# Crystals of space group Pmma screened for a target density

This memo describes a search among 16 crystals of space group Pmma for a crystal whose density is 7.14 g/cm³, within 0.40 g/cm³. Each candidate is calculated in turn with PBE in GPAW. The known mean atomic mass of all candidates is listed below.

```
candidate  mean atomic mass (u)
CuHgSBr                   94.03
HfIrSi2                  106.72
KLaZr2O6                  45.64
Ni3PdSiGe                 63.87
CuRh                      83.23
SiGe                      50.36
NbVN2                     42.97
Si3Sn                     50.74
NbAg                     100.39
CaPbO2                    69.82
ZnCdSnO4                  51.50
TiPt                     121.47
SiGeSn                    73.14
PtRe                     190.65
TiFeH2                    26.43
VWN2                      65.70
```

In earlier results for crystals of space group Pmma, the mean atomic mass and the density mostly rise together, so that a higher mean atomic mass tends to mean a higher density. The candidates are picked with this in mind.

A first calculation for VWN2 gives a density of 11.47 g/cm³.

This is too high, so the next candidate has a lower mean atomic mass: TiFeH2, whose mean atomic mass is 26.43 u. It gives 5.61 g/cm³.

A linear estimate from the last two results places the target near a mean atomic mass of 36.68 u. The closest remaining candidate is NbVN2 (42.97 u), which gives 7.32 g/cm³.

The result lies within the tolerance, which makes this the crystal the search set out to find.